Which biaxial strain in the (001) plane gives CoNi3Si8 (Pmmm) a mean nearest-neighbour distance of 2.340 Å within 0.002 Å? Calculations with PBE in VASP answer this. No settings other than -2, -1, 0, +1 and +2 % can be run.

The search begins at 0 %, with a result of 2.327 Å. Because stretching a crystal usually moves its atoms apart, a value that is too low points to +1 % as the next setting. That run gives 2.333 Å. A straight line through the last two runs reaches the target at about +2.2 %. The nearest available setting is +2 %, which gives 2.340 Å. This is within the tolerance, so the search ends after three runs.